The volume per atom is to be calculated with PBE in VASP, one crystal at a time, until one of 14 crystals of space group Cm is found with a value of 13.1 Å³, within 0.8 Å³.

For every candidate, the mean atomic mass is known in advance:

| candidate | mean atomic mass (u) |
|---|---|
| Mg2Zn2CdO5 | 37.18 |
| Sc4AlInBN7 | 30.75 |
| Al3Co2Ag2 | 59.22 |
| B3SbAs2 | 50.67 |
| Ga4B3P7 | 37.72 |
| MgCd2O3 | 49.52 |
| Al6Sb3As2P | 59.00 |
| AlInSbN | 69.39 |
| Ga3In3SbAs5 | 87.50 |
| In3SbAs2 | 102.68 |
| Ir3TeSe5 | 122.12 |
| MnAl12Pb16 | 127.38 |
| AlGaInBSb4 | 88.67 |
| Rb4P3Br3 | 67.45 |

A guide for the search comes from earlier results for crystals of space group Cm. Within this group, a higher mean atomic mass mostly goes with a larger volume per atom.

Candidate 1 is AlInSbN, giving 20.4 Å³.

Because the last result exceeds the target, MgCd2O3 is taken next for its lower mean atomic mass of 49.52 u. Its result is 15.3 Å³.

Joining the last two results by a straight line gives a mean atomic mass of roughly 40.95 u for the target. The nearest candidate left is Ga4B3P7 (37.72 u), and it gives 16.5 Å³.

Ga4B3P7 takes the value further from the target, not closer, which shows that the mean atomic mass is only part of the picture. The search carries on. Because the last result exceeds the target, Sc4AlInBN7 is taken next for its lower mean atomic mass of 30.75 u. Its result is 11.2 Å³.

A straight line through the last two results puts the target at a mean atomic mass of about 33.25 u. Of the remaining candidates, Mg2Zn2CdO5 comes nearest (37.18 u), and it gives 13.1 Å³.

The deviation is within the tolerance. The crystal sought has therefore been found after five runs.